Question: which pressure brings the lattice parameter a of PdPb2 (I4/mcm) to 7.0294 Å, within 0.0020 Å? Method: MACE-MPA-0 in MACE. Only 0, 0.5, 1 and 1.5 GPa can be used as settings.

Starting at 0 GPa gives a value of 7.0455 Å. So far the result is too high. Since pressure usually shortens the lattice parameters, the search moves to 0.5 GPa. The value there is 7.0284 Å. The search ends here, after two runs. The result is within the tolerance. Interpolating between runs gives about 0.471 GPa for exactly 7.0294 Å.